**Picking a crystal with a given formation energy from crystals of space group Cmmm**

Using PBE in GPAW 26.7.0, we calculate the formation energy of 13 crystals of space group Cmmm one by one until one comes within 0.1000 eV/atom of -2.2296 eV/atom. We start from the mean nearest-neighbour distance of the candidates, which earlier calculations have already provided.

```
candidate,mean nearest-neighbour distance (Å)
GeSnO4,1.952
LaNi4Pt,2.550
Tl4Br3Cl,3.440
Al3Rh2Ir,2.604
RuWO4,1.973
ZrHfN,2.251
Ba2SrHf3O9,2.264
TiSiO4,1.845
Ba3Zr2SnO9,2.269
Al7Cu,2.739
TaMoO4,2.029
Zr2Ag,3.026
CoNi2RuSi8,2.346
```

To choose among the candidates, we lean on earlier results for crystals of space group Cmmm. In those, a larger mean nearest-neighbour distance mostly came with a higher formation energy. Starting with TiSiO4, we get -2.7128 eV/atom. The result is below the target, so we move to a larger mean nearest-neighbour distance and try TaMoO4, at 2.029 Å. It gives -2.1890 eV/atom. So this crystal matches within the tolerance, and the search stops here.